# The in-plane stress of AuPt (P4/mmm) as a function of the biaxial strain in the (110) plane

To determine the biaxial strain in the (110) plane at which AuPt (P4/mmm) attains an in-plane stress of −1.08 GPa, within 0.10 GPa, a series of r2SCAN+rVV10 calculations was carried out in VASP 6.6.1. Only the settings -1, -0.5, +0.5 and +1 % can be examined, as the runs are restricted to these values.

A first run at −0.5 % produces −0.67 GPa. Because more stretching needs more tensile stress, a result that is too high points to the side of the range where −1 % lies, and the run at that setting gave −1.34 GPa. The search ended without a suitable setting. The target of −1.08 GPa lies between the results for the neighbouring settings −1 % and −0.5 %, but neither comes within the tolerance. The closer of the two is −1 %, with −1.34 GPa, and a straight line between the two results reaches the target at about −0.81 %.